Here we have 16 crystals of space group Fm-3m, and we want the one whose formation energy is -3.1662 eV/atom, within 0.1000 eV/atom. We'll compute formation energy candidate by candidate with SevenNet-l3i5 in SevenNet.

Here's the mean atomic mass of each candidate, which we already know:

```
candidate	mean atomic mass (u)
Cu3Pt	96.4
CoCu3	62.4
K2TaBiO6	56.4
AlSn2BiO6	56.9
Ba2TiSnO6	53.7
Cs3HoBr6	104.3
HfRuSn2O6	61.3
Ba2ZrTiO6	51.0
Ba2ScTaO6	59.7
TaAuPb2O6	88.8
Ba2TaBiO6	76.1
Cs3LuBr6	105.3
Ba2ScSnO6	53.4
YNbPb2O6	69.2
RbKZn2F6	36.9
Na2AgSbBr6	75.5
```

Earlier results for crystals of space group Fm-3m show that those with a higher mean atomic mass mostly have a higher formation energy. We can use that to guide the choice.

Our first calculation is for TaAuPb2O6, and it gives -1.2697 eV/atom. Since the result is above the target, we pick Ba2ZrTiO6 with its lower mean atomic mass of 51.0 u. That gives -3.1619 eV/atom. That matches the target of -3.1662 eV/atom within the tolerance, so this crystal is the one we wanted.